Question: at which share of N replaced by C does the density of TaNbN2 (C2) reach 10.13 g/cm³, within 0.04 g/cm³? Calculations with PBE in VASP 6.6.1 are used to answer it. Only the following settings can be checked: 0, 33.3, 66.7, 83.3 and 100 %.

First, at 66.7 %: 10.33 g/cm³. Too high. With only one point the direction is unclear, so 83.3 % was tried next, giving 10.21 g/cm³. The next setting comes from a straight line through the last two runs, which hits the target at roughly 94 %. Nearest available is 100 %, with 10.11 g/cm³. Since this is within tolerance, the search ends after three runs.